We determine the pressure at which ScAlO3 (C2/c) has a volume per atom of 9.481 Å³. The tolerance is 0.030 Å³. Calculations use rigid-ion Morse as implemented in LAMMPS 22 Jul 2025. Calculations are available only at 0, 4, 8 and 12 GPa.

Our first run uses 4 GPa and returns 9.640 Å³. The current result is too high. It is known that pressure lowers the volume per atom. This points to 8 GPa, which yields 9.469 Å³. With this result inside the tolerance, the search stops.